## Biaxial strain in the (111) plane as a route to a target volume per atom in Cd4Te3Se (P-43m)

The question is at which biaxial strain in the (111) plane the volume per atom of Cd4Te3Se (P-43m) reaches 34.64 Å³, within 0.04 Å³. Calculations with PBE in GPAW answer it. Calculations are available only at -1, -0.5, 0, +0.5 and +1 %, so the answer must be chosen from these settings.

A first calculation at -1 % yields 33.80 Å³. Because stretching a crystal usually gives it more volume, a value that is too low calls for a move to 0 %. That setting gives 34.22 Å³. A linear estimate places the target at about +1.00 %. At +1 %, the nearest available setting, the result is 34.64 Å³. With this result inside the tolerance, the search stops.